An effective electron mass of 0.51 mₑ, within 0.02 mₑ, is the target for a search among 11 crystals of 5 elements. The calculations use r2SCAN in GPAW 26.7.0, one candidate after another. All structures come from an earlier relaxation with PBE.

Earlier calculations give the band gap of each candidate:

| candidate | band gap (eV) |
|---|---|
| KNaNbSbO6 (F-43m) | 2.8 |
| CsKGaAgF6 (F-43m) | 3.0 |
| Al2GaB3P3N3 (P31m) | 1.3 |
| AlGa2In3As4P2 (C222) | 0.7 |
| Al4Ga2SbAs4P (C222) | 1.4 |
| BaSrSnPbO6 (P3m1) | 2.1 |
| KBe2BO3F2 (R32) | 6.6 |
| CsKAgSbCl6 (F-43m) | 1.7 |
| AlGa2B3P3N3 (P31m) | 1.0 |
| BaSrHfTiO6 (F-43m) | 2.9 |
| SrMgTaAlO6 (F-43m) | 2.8 |

For crystals of 5 elements, earlier results link a larger band gap to a larger effective electron mass in most cases. The choice of the next candidate follows this trend.

First comes AlGa2B3P3N3. Its effective electron mass is 0.26 mₑ.

Since the value lies below the target, CsKGaAgF6 is chosen next for its larger band gap of 3.0 eV. It yields 0.48 mₑ.

The value is too low. With a larger band gap of 6.6 eV, KBe2BO3F2 is next and gives 0.59 mₑ.

After three runs, no crystal has been found. The results and the guiding rule place the band gap of the wanted crystal between 3.0 eV and 6.6 eV. None of the remaining candidates has a band gap in this interval. The nearest value, 0.48 mₑ, belongs to CsKGaAgF6.